Density of crystals that contain tellurium: search for a target value

The aim is a crystal among 10 crystals that contain tellurium whose density is 7.35 g/cm³, within 0.10 g/cm³. The density is obtained with rVV10 in the unnamed plane-wave code for one candidate after another.

The candidates and their known mean atomic masses are:

```
candidate	structure	mean atomic mass (u)
CdSiTe2Se	R3m	95
GeSnTeSe2	R3m	95
Hg3SnTe2Se2	Pm	142
Sb2TeSe2	R-3m	106
WTe2	Pa-3	146
In2GeTe4	R3m	116
V2Ge2Te5	P-3m1	98
WTe2	Pnma	146
MoTe4Br	P-1	114
GeTe	NiAs type	100
```

For crystals that contain tellurium, earlier results link the mean atomic mass to the density: where the mean atomic mass is higher, the density is mostly higher. The choice of candidates follows this.

First, MoTe4Br is calculated: 6.08 g/cm³. With the value too low, the next candidate is Hg3SnTe2Se2, with a higher mean atomic mass (142 u). It yields 8.31 g/cm³. The result exceeds the target. In2GeTe4, whose mean atomic mass is lower at 116 u, follows and gives 6.10 g/cm³. The results so far and the rule guiding the search place the wanted crystal at a mean atomic mass between 116 u and 142 u. No untried candidate falls in this range. The closest result was that of Hg3SnTe2Se2, at 8.31 g/cm³.